Which strain along [001] under uniaxial stress brings the band gap of YAlGaN3 (Cm) to 2.279 eV, give or take 0.010 eV? The answer comes from PBEsol calculations in VASP 6.6.1. The geometries come from an earlier relaxation with PBE. The data set covers -1.5, -0.75, 0, +0.75 and +1.5 % and no intermediate settings.

A first calculation at +1.5 % yields 2.450 eV. Starting from an end of the range produced a value that was too high, so all remaining candidates lie on one side. Next in line is +0.75 %, with a result of 2.391 eV. A straight line through the last two runs reaches the target at about -0.67 %. The nearest available setting is -0.75 %, which gives 2.281 eV. Since this lies within the tolerance of the target, no further runs are needed.